# Finding the pressure that gives Pd2Ru3Si3Ge2 (Cmmm) a chosen mean nearest-neighbour distance

At which pressure does the mean nearest-neighbour distance of Pd2Ru3Si3Ge2 (Cmmm) reach 2.5629 Å, within 0.0007 Å? Calculations with r2SCAN in VASP answer this. Calculations are available only at the following settings: 0, 1.5, 3 and 4.5 GPa.

We start at 4.5 GPa and obtain 2.5576 Å. The value so far is too low. Since pressure usually brings the atoms closer together, the next setting should lie on the side this indicates, so we try 3 GPa. It gives 2.5624 Å. So the answer is 3 GPa, where the value is 2.5624 Å. The search needed two runs.